This search covers 14 crystals that contain magnesium. The target band gap is 1.222 eV, with a tolerance of 0.100 eV. One candidate at a time is calculated with LDA, using ABINIT. All structures had already been relaxed with PBEsol. This is a different method from the one used for the values.

The mean atomic mass of all candidates is already available. It is listed below.

```
candidate  structure  mean atomic mass (u)
MgCdTeSe        P3m1                 85.82
Mg2GeH2O5       Imm2                 20.33
MgSiN2         I-42d                 20.10
Mg2PbN2        P-3m1                 56.76
SrMgTi2O6      I-42m                 30.37
MgH2        fluorite                  8.77
MgBe2N2        P-3m1                 14.07
Mg2ZrTiO6     P4/mmm                 28.37
MgSnO2         P-4m2                 43.75
MgH2            Pnma                  8.77
Mg2HfTiO6      Fm-3m                 37.10
MgMn       CsCl type                 39.62
MgZn2Ag      Heusler                 65.73
Mg6WTeO12        R-3                 32.46
```

Among crystals that contain magnesium, a higher mean atomic mass mostly goes with a smaller band gap. Earlier results show this. We use it to choose the next candidate.

First, MgMn is calculated. Its band gap is 0.000 eV. This is below the target. A lower mean atomic mass should help. Mg2GeH2O5 has a mean atomic mass of 20.33 u, and its result is 3.594 eV. A linear estimate suggests a mean atomic mass of about 33.06 u. No remaining candidate is closer to this than Mg6WTeO12, at 32.46 u. The calculation gives 3.264 eV. The value lies above the target. So the next candidate should have a higher mean atomic mass. We take Mg2HfTiO6, whose mean atomic mass is 37.10 u. The result is 1.172 eV. This value is close enough to 1.222 eV. The search is complete after four runs.